Goal: a minimum direct gap of 2.261 eV (within 0.010 eV) for Na2TaNbO6 (P4/mmm), reached by changing the biaxial strain in the (001) plane. Calculations were done with PBE in VASP. The crystal structures had been relaxed with PBEsol before these calculations. Only the settings -4.5, -3, -1.5 and 0 % were available for the runs.

A first run was made at 0 % and gave 2.050 eV. After the first run at the end of the range gave too low a value, the only settings left were on one side of it. We ran −3 % next. The result was 2.180 eV. Drawing a straight line through the last two results put the target near −4.9 %. The closest setting we could use was −4.5 %. It gave 2.260 eV. The value was within the tolerance, so we stopped after three runs.